Which of 12 crystals that contain germanium has a band gap of 1.6 eV, within 0.1 eV? To find out, the band gap is calculated with mBJ in VASP 6.6.1, one candidate at a time. All geometries had first been relaxed with HSE06, a different method from the one used here.

The following table lists the known mean atomic mass of each candidate.

```
candidate              structure  mean atomic mass (u)
Cu2GeS3                       Cc                 49.32
Mg2GeSnO6                   C2/m                 33.59
Ga2GeS                     I-42d                 61.03
ZrGeO3          cubic perovskite                 42.37
GePb3O4                     I4mm                 94.78
GePb3Te4                     R3m                150.58
GeSe2                      I-42d                 76.86
Zr3Mn3Ir3SiGe2              Imm2                 99.04
Cd2Ge2AsP3                    C2                 67.24
GeSnS4                       I-4                 53.26
Li8GeSnO8                   Amm2                 20.83
ZnBeGeSnP4                   I-4                 48.70
```

Earlier results for crystals that contain germanium show that those with a higher mean atomic mass mostly have a smaller band gap. This guides the choice of the next candidate.

First up is Cu2GeS3, which gives 0.7 eV. That is too low, so the next candidate should have a lower mean atomic mass: Li8GeSnO8, at 20.83 u. It gives 5.3 eV. A straight line through the last two results puts the target at a mean atomic mass of about 43.75 u. Of the crystals left, ZrGeO3 comes nearest, at 42.37 u, and gives 2.3 eV. A linear estimate from the last two results points to a mean atomic mass near 47.40 u. The closest remaining candidate is ZnBeGeSnP4, with 48.70 u, and its result is 1.6 eV. That matches the target of 1.6 eV within the tolerance, so the search ends with this crystal.